Among 10 crystals that contain magnesium, we look for one with a Young's modulus of 187.87 GPa, to within 7.00 GPa. Calculations use r2SCAN+D3(BJ)-ATM in the unnamed code, one candidate per run. The table below lists the formation energy for each candidate, taken from earlier calculations.

```
candidate   structure  formation energy (eV/atom)
Mg2SnO4        spinel                      −2.515
MgZn2Si3N6       P31m                      −0.796
MgZn3Sn2O8       R-3m                      −1.863
Mg3ZnSn2O8       R-3m                      −2.298
MgZn3Cd2O6       P31m                      −1.671
MgTe        rock salt                      −0.999
Mg2Zn3CdO6       P31m                      −1.979
MgZnAl4O8       F-43m                      −3.107
MgZnSnO4         Imma                      −2.081
Mg2SeS          P-4m2                      −1.577
```

Among crystals that contain magnesium, a higher formation energy has mostly gone with a lower Young's modulus in earlier results, and this guides which candidate we try.

For MgZn3Cd2O6, the first crystal calculated, the Young's modulus is 86.66 GPa.

Because the result is too low, Mg2SnO4 is calculated next. Its formation energy of −2.515 eV/atom is lower, and it yields 190.31 GPa.

That matches the target within the tolerance. This crystal is the one we were looking for.